A hunt through crystals of space group Pmm2 for a given volume per atom

Which of 11 crystals of space group Pmm2 has a volume per atom of 11.94 Å³, within 0.80 Å³? We calculate the volume per atom for one candidate at a time, with MACE-MPA-0 in MACE 0.3.16.

The table below gives the mean atomic mass of each candidate, which is known in advance.

| candidate | mean atomic mass (u) |
|---|---|
| Hf2TiNbSi8 | 60.20 |
| Ba10Al10InSn | 85.30 |
| Ni6Ag2BiSb | 89.86 |
| Co6NiPt | 75.92 |
| FeCo2Ni4Au | 75.68 |
| ScTaPb2O6 | 73.63 |
| Ga2In2SbAsP2 | 78.46 |
| CuAu2Pd3Sn2 | 126.77 |
| Ge4SnPb3 | 128.85 |
| Ni3Ru3P4 | 60.32 |
| Ta2S5 | 74.60 |

A rule of thumb guides the next pick. In earlier results for crystals of space group Pmm2, those with a higher mean atomic mass mostly have a larger volume per atom.

The search begins with Ni6Ag2BiSb. The calculation gives 15.94 Å³.

The result is above the target. We turn to a crystal with a lower mean atomic mass: Co6NiPt, at 75.92 u. Its result is 11.64 Å³.

This is the crystal the search was looking for.